I look for a density of 5.562 g/cm³, within 0.200 g/cm³, among 13 crystals that contain gallium. Each candidate is calculated separately with rSCAN in GPAW. The mean atomic mass is known in advance for all candidates:

```
candidate           mean atomic mass (u)
GaSb (zinc blende)                    96
Nb6AlGa (Pm-3)                        82
GaP (wurtzite)                        50
LiGa2Rh (Heusler)                     62
GaBP2 (P-4m2)                         36
Ga2SeS (Pmn2_1)                       63
Al2GaP3 (P3m1)                        36
Al2Ga2Sb2AsP (Pm)                     68
Al5GaAs6 (Pmm2)                       55
Ga2SbAs (P-4m2)                       84
YGaN2 (P-4m2)                         47
Al2GaInN4 (P3m1)                      37
Ta3Ga2 (P4/mbm)                      136
```

My choice follows earlier results for crystals that contain gallium, in which the density is mostly higher where the mean atomic mass is higher.

First candidate: Ta3Ga2. Result: 13.726 g/cm³.

Too high. Moving to a lower mean atomic mass, the next choice is Al5GaAs6 (55 u), which yields 3.954 g/cm³.

A linear estimate gives a mean atomic mass of about 68 u. Among the remaining candidates, Al2Ga2Sb2AsP is closest with 68 u. It gives 4.464 g/cm³.

The last two results, joined by a straight line, point to a mean atomic mass of about 96 u. I pick GaSb, at 96 u, and get 5.532 g/cm³.

GaSb reaches 5.532 g/cm³, close enough to 5.562 g/cm³, after four runs.